# The formation energy of crystals that contain germanium: a targeted search

Which of 11 crystals that contain germanium has a formation energy of -1.459 eV/atom, within 0.060 eV/atom? The formation energy was calculated for one candidate at a time with SevenNet-0 in SevenNet.

The table below gives, for each candidate, the volume per atom obtained in earlier calculations.

| candidate | structure | volume per atom (Å³) |
|---|---|---|
| Ge9Sn | R3m | 25.0 |
| LiGe2BiO6 | P4/mmm | 11.0 |
| SiGeSn | Cm | 26.2 |
| CaLuAl4Ge4 | P2/m | 21.1 |
| Zr4Co7Ge6 | Im-3m | 14.5 |
| Zr3Cu4Ge2 | P-62m | 16.1 |
| Si5Ge3Sn2 | Cm | 23.9 |
| GeS2 | I-42d | 25.1 |
| Ni6Si2Ge | P-62m | 11.5 |
| ZrGe3O8 | P2/m | 10.6 |
| Si2Ge3Sn | I-4m2 | 24.1 |

Earlier results for crystals that contain germanium show that those with a larger volume per atom mostly have a higher formation energy. This tendency guides the choice of the next candidate. The first candidate is Ge9Sn, whose formation energy comes out as 0.018 eV/atom. The value lies above the target. Ni6Si2Ge, whose volume per atom is smaller at 11.5 Å³, is therefore calculated next and gives -0.454 eV/atom. To lower the result, a candidate with a smaller volume per atom is needed. ZrGe3O8, at 10.6 Å³, gives -2.030 eV/atom. As the result falls short of the target, the search moves to a larger volume per atom. The next candidate, LiGe2BiO6 (11.0 Å³), yields -1.470 eV/atom. The result falls within the tolerance, so this crystal is the one that was looked for, and the search ends after four runs.